A band gap of 2.557 eV, within 0.010 eV, was sought for Zr2TiPb3O9 (P3m1) by varying the share of Pb replaced by Ba. All runs were performed with PBE in VASP 6.6.1. Results can be obtained at 0, 33.3, 66.7 and 100 %, and at no other settings.

The search was begun at 33.3 %, where 2.591 eV was obtained. The result exceeds the target. Since one run cannot indicate the direction, a further run was made at 0 %, which yielded 2.854 eV. As the value moved away from the target, the next run was placed at 100 %, on the other side. It gave 2.504 eV. With the target enclosed by the runs at 33.3 % and 100 %, the setting 66.7 % was chosen in between. It yielded 2.557 eV. The target of 2.557 eV was thus met within the tolerance, and no further runs were made.